I used PET-OMat-S in UPET to find which of 12 crystals of three elements reaches an elastic constant C33 of 109 GPa. The tolerance was 10 GPa, and each run covered one candidate. I looked up the volume per atom for each candidate in earlier calculations. The table below lists them.

```
candidate	structure	volume per atom (Å³)
MnFe2Co	P-6m2	10.25
Al2CuRu	P4/mmm	13.42
Ti2PN	P4/mmm	12.73
SrCu2S2	I4/mmm	17.97
NiIr2Si6	P-3m1	14.90
CaZn3Ga	I4mm	19.48
Al3Co2Ag	P4/mmm	13.27
Zn2AlCo3	I4/mmm	11.80
Sc3InN4	R-3m	11.90
InCuAu2	I4/mmm	17.41
FeNi3S8	R-3	14.34
Fe2Co3Ni3	R-3m	11.18
```

Earlier results tell us something about crystals of three elements. When the volume per atom is larger, the elastic constant C33 is mostly lower. I relied on that.

The search began with Zn2AlCo3. That gives 221 GPa. That is too high. So the next candidate has a larger volume per atom: FeNi3S8, at 14.34 Å³. It gives 202 GPa. The result is above the target. I moved to a crystal with a larger volume per atom, InCuAu2 with 17.41 Å³. It comes out at 115 GPa. That settles it, after three runs in total.